### TiW7 (Cmmm): adjusting share of W replaced by Ta to reach a given lattice parameter b

This entry determines, by EAM calculations in LAMMPS, the share of W replaced by Ta at which TiW7 (Cmmm) attains a lattice parameter b of 4.5028 Å within 0.0010 Å. For this question I am restricted to runs at 0, 3.57, 7.14 and 14.29 %.

At 0 % the result is 4.4977 Å. The first run used a setting at one end of the available range, and its result was too low. Only the settings on one side of it are left, so I run 7.14 % next. It gives 4.5099 Å. The linear estimate through the last two points is 3.0 %. Taking the nearest available setting, 3.57 %, I obtain 4.5034 Å. The result falls inside the tolerance, and I stop the search at this point.